Using PBEsol in the unnamed plane-wave code, we look for the biaxial strain in the (100) plane that brings the volume per atom of NbAs (I4_1md) to 17.06 Å³, allowing a tolerance of 0.04 Å³. It should be kept in mind that the calculations were restricted to -2.4, -1.2, 0, +1.2 and +2.4 %.

We begin at 0 %, where the calculation yields 17.14 Å³. The current value is too high, and the physics offers a clear guide here: stretching a crystal usually gives it more volume. Following this, the search turns to −1.2 %, where the value is 16.93 Å³. The search ends without a suitable setting. The target, 17.06 Å³, falls between the results for −1.2 % and 0 %, two adjacent settings, and neither lies within the tolerance. The nearer result is that of 0 %, at 17.14 Å³. Interpolating linearly between them suggests the target would be reached near −0.5 %.